# Which of the crystals of space group Pm has the required minimum direct gap

Using VASP at the mBJ level, we looked for a crystal among 11 crystals of space group Pm whose minimum direct gap is 1.733 eV, within 0.100 eV, one calculation at a time. The crystal structures had been relaxed beforehand with r2SCAN. Each candidate's mean atomic mass, already known, is given below.

```
candidate    mean atomic mass (u)
In3BN4                         51
ScAl3B4N8                      18
Zn5HgSe6                       83
AlGa4In3P8                     56
Hf3SiGe2N8                     59
In3SbAsP                       95
SiGe2Sn3N8                     46
SiGe5N8                        36
SiGe4SnN8                      39
Cd4SeS3                        78
Al3Ga3In2N8                    39
```

Among earlier results for crystals of space group Pm, those with a higher mean atomic mass mostly have a smaller minimum direct gap, which guides the choice here. We began with SiGe2Sn3N8, which gives 2.154 eV. Too high. A higher mean atomic mass should help, so AlGa4In3P8 (56 u) comes next, giving 1.781 eV. This crystal matches the target of 1.733 eV, and the search stops.